Screening films that contain aluminium for a specified minimum direct gap

A crystal with a minimum direct gap of 4.922 eV, within 0.070 eV, was sought among 14 films that contain aluminium. The minimum direct gap was calculated for one candidate after another with PBEsol in VASP. For each candidate the mean nearest-neighbour distance was known beforehand from earlier calculations, as shown in the following table.

\begin{tabular}{lrrr}
\hline
candidate & crystal structure & film & mean nearest-neighbour distance (Å) \\
\hline
Al8In2O15(0001) & – & 11 Å, In at the surface & 1.84 \\
ScAl3N4(010) & Cm & 4.8 Å & 1.85 \\
Al5As4P(100) & I-4 & 17.8 Å & 2.42 \\
Al4InAs2P3(100) & Imm2 & 4.0 Å & 2.34 \\
AlGa2N3(010) & Imm2 & 9.5 Å & 1.88 \\
Al2GaInS6(010) & Cm & 5.5 Å & 2.25 \\
AlIn2N3(010) & Imm2 & 10.2 Å & 1.97 \\
AlInO3(11-20) & R3m & 4.9 Å & 1.87 \\
AlN(110) & rock salt & 5.7 Å & 1.91 \\
Al3Ga2As4P(100) & I-4m2 & 8.0 Å & 2.41 \\
Al2O3(10-11) & R-3c & 5.9 Å & 1.82 \\
AlB3As2P2(010) & Cm & 6.8 Å & 2.02 \\
Al3GaS6(010) & Cm & 5.4 Å & 2.23 \\
Al2CO(11-20) & P-6m2 & 5.2 Å & 1.93 \\
\hline
\end{tabular}

For films that contain aluminium, a larger mean nearest-neighbour distance has been found in earlier results to go mostly with a smaller minimum direct gap. The choice was guided by this.

A value of 0.680 eV was obtained for AlB3As2P2(010), the first candidate.

To bring the result up, Al2O3(10-11) was taken next, as its mean nearest-neighbour distance of 1.82 Å is smaller. It gave 4.958 eV.

The target of 4.922 eV is met within the tolerance, so this crystal is the one that was sought.